At which biaxial strain in the (111) plane does the band gap of ZnO (zinc blende) reach 0.53 eV, within 0.01 eV? This was determined with PBEsol calculations in FLEUR MaX-R8.1. Only the settings 0, +1, +2 and +3 % were accessible in the calculations.

The first run, at +3 %, gives 0.49 eV. Here the opening run sat at a limit of the range and came out too low. The search therefore turns to the remaining side, where +1 % gives 0.57 eV.

From a straight line through the two most recent results, the target should be met at roughly +2.0 %. At +2 %, the nearest available setting, the result is 0.53 eV. Since this is within the tolerance, no further runs are needed, and the search is complete after three runs.

In the table that follows, each run mentioned above appears in the order in which it was performed.

```
strain (%)  band gap (eV)
3                    0.49
1                    0.57
2                    0.53
```